Here's a search for the shear strain between [110] and [001] at which Mn2ZnAl (P4/mmm) has a mean nearest-neighbour distance of 2.5661 Å (tolerance 0.0010 Å). All runs are PBEsol, done in GPAW. We can only run at 0, +0.75, +1.5 and +2.25 %, which means the closest match among those is the best we can report.

The first run, at +0.75 %, gives 2.5765 Å. That's too high, and from one run there's no telling which way to go, so the second run is at +2.25 %. It gives 2.5567 Å.

Drawing a straight line through the last two results puts the target at roughly +1.54 %. The closest available setting, +1.5 %, gives 2.5666 Å. That's within the tolerance, so the search is done.